# Finding the biaxial strain in the (001) plane that gives BeTe (zinc blende) the wanted density

The question here is what biaxial strain in the (001) plane brings the density of BeTe (zinc blende) to 5.173 g/cm³, to within 0.010 g/cm³. Calculations with PBEsol+D3 in GPAW answer it. For this check, the available settings are -1.6, -0.8, 0, +0.8 and +1.6 %, so the answer has to come from one of those.

Starting point +1.6 %, result 5.133 g/cm³. Stretching a crystal usually lowers its density. Given that the value is too low, +0.8 % is the sensible next setting, and it gives 5.178 g/cm³. That meets the target of 5.173 g/cm³: +0.8 % gives 5.178 g/cm³, after two runs in total.